For BePbTeS (R3m), we vary the strain along [11-20] under uniaxial stress until the transverse strain matches 0.7 % to within 0.1 %, calculated with rev-vdW-DF2 in VASP. No setting other than -2.4, -1.2, +1.2 and +2.4 % can be sampled.

The search begins at +1.2 %, with a result of -0.6 %. The value obtained so far is too low. It is known that a crystal that is stretched in one direction usually shrinks across it, so the search moves to -2.4 % and obtains 1.1 %. Drawing a straight line through the last two results points to about -1.6 %. The run at -1.2 %, closest to this, gives 0.7 %. The search is complete after three runs, since this value matches the target within the tolerance.